For Cu3Ag3Sn2 (Pm) we are looking for the strain along [010] under uniaxial stress that gives a mean nearest-neighbour distance of 2.7364 Å, with a tolerance of 0.0002 Å. The calculations use PET-OMAD-S in UPET 0.3.1. The list of possible settings is short: -1.5, -0.75, 0, +0.75 and +1.5 %. Nothing outside that list can be run.

We begin at 0 %, which gives 2.7350 Å.

The value so far is too low. We know that stretching a crystal usually moves its atoms apart, so the next setting should be on the side this points to. That is +0.75 %, and it gives 2.7363 Å.

That is within the tolerance, and the search stops after two runs.